Search for a given minimum optical phonon frequency among crystals of space group Pmm2

Which of 9 crystals of space group Pmm2 has a minimum optical phonon frequency of 78.0 cm⁻¹, within a tolerance of 3.0 cm⁻¹? To answer this, the minimum optical phonon frequency is computed for each candidate in turn with r2SCAN in VASP. The volumes per atom of the candidates are known from previous calculations and are given below.

| candidate | volume per atom (Å³) |
|---|---|
| Mg3AsP | 22.8 |
| GaIn3As2P2 | 25.6 |
| TaWN2 | 10.5 |
| Si4Ge3Sn | 22.7 |
| ScCuSeO | 16.1 |
| ScAl3N4 | 11.4 |
| VCd2SbAs4 | 27.0 |
| ScCuSO | 14.8 |
| Al4AsP3 | 21.0 |

Prior results for crystals of space group Pmm2 suggest that the minimum optical phonon frequency is mostly lower where the volume per atom is larger, and the search makes use of this relation. For GaIn3As2P2, the first candidate, the minimum optical phonon frequency is found to be 55.3 cm⁻¹. Because this value is below the target, the next calculation concerns Si4Ge3Sn, whose volume per atom is smaller, at 22.7 Å³. It returns 78.0 cm⁻¹. This crystal is therefore the one sought, and the search concludes.